Using PBEsol in the unnamed code, runs at several settings of the biaxial strain in the (110) plane are made until the minimum direct gap of CaF2 (fluorite) lies within 0.01 eV of 7.50 eV. The available settings are limited to -3, -1.5, 0, +1.5 and +3 %.

We start at +1.5 %, which gives 7.35 eV. The result is too low. With only one point the direction is unknown, so the next run is at +3 %, giving 7.19 eV. The last two runs, joined by a straight line, point to about +0.1 %. At 0 %, the nearest available setting, the result is 7.51 eV. This run is within the tolerance, and the search concludes after three runs.

The complete sequence of runs described above is given in the following table.

```
strain (%),minimum direct gap (eV)
1.5,7.35
3,7.19
0,7.51
```